The question is at which share of P replaced by As the mean nearest-neighbour distance of LiZnP (half-Heusler) reaches 2.5393 Å, within 0.0050 Å. I answered it with PET-OMat-S calculations in UPET. The settings available are 0, 25, 50, 75 and 100 %. No other values can be run.

The first run, at 100 %, gives 2.5822 Å. Too high on the first try, and that try was already at one end of the range. So the remaining candidates all lie on one side, and the next run uses 50 %, giving 2.5243 Å. Since 50 % and 100 % bracket the target, I tried 75 %, which lies between them. That gives 2.5370 Å. That meets the target within the tolerance, and the search ends here.